Among 9 elemental crystals, I searched for one with a product of resistivity and mean free path within 0.20 ×10⁻¹⁶ Ω m² of 8.22 ×10⁻¹⁶ Ω m², calculating the candidates one at a time with PBE in SIESTA. The crystal structures come from an earlier relaxation with PBEsol. I start from the Fermi velocities obtained in earlier calculations, which the table below gives for each candidate.

| candidate | mean Fermi velocity (×10⁵ m/s) |
|---|---|
| Zn (hcp) | 14.17 |
| Cu (fcc) | 11.33 |
| W (bcc) | 8.33 |
| Pt (fcc) | 4.31 |
| V (bcc) | 4.11 |
| Ir (fcc) | 8.11 |
| La (fcc) | 4.89 |
| Sn (I4_1/amd) | 13.24 |
| Rh (fcc) | 6.19 |

I relied on a trend seen in earlier results for elemental crystals: where the Fermi velocity is higher, the product of resistivity and mean free path is mostly larger as well.

I started with Pt, which gives 3.49 ×10⁻¹⁶ Ω m².

That is too low, so I turned next to a crystal with a higher Fermi velocity: Cu, whose Fermi velocity is 11.33 ×10⁵ m/s. It gives 6.53 ×10⁻¹⁶ Ω m².

The result lies below the target, so the next candidate was Zn, with a higher Fermi velocity of 14.17 ×10⁵ m/s. Its result is 9.50 ×10⁻¹⁶ Ω m².

A straight line through the last two results puts the target at a Fermi velocity of about 12.95 ×10⁵ m/s. Of the remaining candidates, Sn comes closest (13.24 ×10⁵ m/s), and it gives 8.26 ×10⁻¹⁶ Ω m².

So this is the crystal that the search was meant to find, reached after four runs.